## Screening crystals that contain lead by volume per atom

The question was which of 14 crystals that contain lead has a volume per atom of 20.47 Å³, to within 0.70 Å³. I calculated the volume per atom for one candidate at a time with PBEsol in Quantum ESPRESSO 7.5.

For guidance, the table below gives the known mean atomic mass of each candidate.

```
candidate           mean atomic mass (u)
HfTiPb3O7 (I4mm)                      80
HfPb (CsCl type)                     193
BaSn2PbO6 (Pmm2)                      68
Pb2TeSe (C2/m)                       155
GaSnPbH (P3m1)                        99
Pb2TeSe (Pmma)                       155
Zr2SiPbO8 (I-4m2)                     45
Ti2SnPb3O9 (Cmmm)                     65
Si4PbC5 (I-4)                         38
PbZrO3 (Cmcm)                         69
TaGaPb2N4 (P4mm)                      90
Cd2SnPb2Te5 (R3m)                    140
ZnHg2PbS4 (R3m)                      100
Na2MgPb (P6_3/mmc)                    69
```

Among crystals that contain lead, a higher mean atomic mass usually goes with a larger volume per atom, at least in earlier results. That steered which candidates I picked. I started with TaGaPb2N4, which came out at 14.63 Å³. The value falls short, which calls for a higher mean atomic mass. Cd2SnPb2Te5, with 140 u, gave 30.09 Å³. A straight line through the last two results puts the target at a mean atomic mass of about 109 u. Of those left, ZnHg2PbS4 comes nearest with 100 u, and it gave 25.56 Å³. Since the result is above the target, I picked GaSnPbH, whose mean atomic mass is lower, at 99 u. It came out at 20.42 Å³. This crystal fits the target, so no further candidates needed checking.